Looking through crystals of three elements for a given Young's modulus

I used PET-OMat-S in UPET 0.3.1 to find which of 11 crystals of three elements reaches a Young's modulus of 57.34 GPa. The tolerance was 8.00 GPa, and each run covered one candidate.

From earlier calculations we have the volume per atom for each candidate:

```
candidate  structure  volume per atom (Å³)
BeSO4            I-4                12.313
TaNbN2          Fdd2                11.035
In3CoNi2        Cmmm                17.486
Ta3NbN2         P3m1                13.626
CuAuPd          P2/c                15.219
InB2Sb3         Imm2                23.113
LaCe2Ir9         R3m                18.318
NiPtSi2       Pmn2_1                13.825
FeNiPt2         Pmmm                13.162
FePt3B4           Pm                10.248
BaLi2Se2      I4/mmm                23.460
```

I went by a trend seen in earlier results for crystals of three elements. Those with a larger volume per atom mostly have a lower Young's modulus.

The first candidate is CuAuPd. Its Young's modulus comes out as 97.70 GPa. Too high, so I picked In3CoNi2, whose volume per atom is larger at 17.486 Å³. Its result is 122.27 GPa. The rule of thumb doesn't hold for In3CoNi2. Its result moved away from the target, so volume per atom is not the whole story. As the value is too high, the next candidate should have a larger volume per atom. For LaCe2Ir9, with 18.318 Å³, the calculation gives 159.39 GPa. With LaCe2Ir9, the rule of thumb failed. Other factors besides volume per atom matter here. Being above the target, this calls for a candidate with a larger volume per atom. InB2Sb3, at 23.113 Å³, gives 95.52 GPa. The value is too high. Next came BaLi2Se2, with a larger volume per atom of 23.460 Å³. That gives 52.73 GPa. That matches the target of 57.34 GPa. The search ends with this crystal, after five runs.